### Finding the strain along [110] under uniaxial stress at which ZnNiCu2 (P4/mmm) reaches a target Fermi velocity

The task is to tune the strain along [110] under uniaxial stress for ZnNiCu2 (P4/mmm) until its Fermi velocity is 6.155 ×10⁵ m/s, give or take 0.010 ×10⁵ m/s. Each run is a PBE calculation in VASP. Only -0.8, 0, +0.8 and +1.6 % can be used as settings.

The first run is at +1.6 %. It gives 6.360 ×10⁵ m/s. The first run used the setting at one end of the range, and its value came out too high. Only settings on one side remain, so 0 % is next. It gives 6.238 ×10⁵ m/s. From the last two runs, a linear estimate gives about -1.09 %. The closest setting we can use is -0.8 %. This gives 6.155 ×10⁵ m/s. This is within the tolerance. The search ends after three runs.